Screening sheets that contain bromine by band gap

We have 11 sheets that contain bromine. We want one with a band gap of 1.368 eV, give or take 0.100 eV. Each candidate is calculated in turn with r2SCAN+D3(BJ) in VASP. The mean nearest-neighbour distance of every candidate is known from earlier calculations. Here they are.

| candidate | form | mean nearest-neighbour distance (Å) |
|---|---|---|
| CdBr2 | 2 layers | 2.79 |
| BiBrO | single layer | 2.61 |
| Cd3Br4Cl2 | 2 layers | 2.71 |
| ZrPbBr6 | 3 layers | 2.69 |
| Bi2BrClO2 | single layer | 2.58 |
| InBr3 | 2 layers | 2.69 |
| La2CIBrN | single layer | 2.29 |
| NbSeSBr2 | 2 layers | 2.46 |
| ZnCdBr2Cl2 | single layer | 2.56 |
| Zn2PBr | single layer | 2.35 |
| AuBr | 4 layers | 2.48 |

We know something from earlier results. In sheets that contain bromine, the band gap is mostly larger when the mean nearest-neighbour distance is larger. The search uses this.

The search begins with Cd3Br4Cl2, which gives 3.856 eV. The result is too high. NbSeSBr2 has a smaller mean nearest-neighbour distance, namely 2.46 Å. It comes out at 1.346 eV. That crystal meets the target of 1.368 eV. The search ends after two runs.